For Zn2TeSe (R3m), I want the strain along [0001] under uniaxial stress that puts the density at 5.436 g/cm³, within 0.004 g/cm³. The runs use Stillinger-Weber in LAMMPS. The available settings are 0, +1, +2 and +3 %, and I have no runs between them.

The first run, at 0 %, gives 5.460 g/cm³. Because stretching a crystal usually lowers its density and the current value is too high, the next setting to try is +1 %. It gives 5.433 g/cm³. It meets the target of 5.436 g/cm³ within the tolerance, so I made no further runs.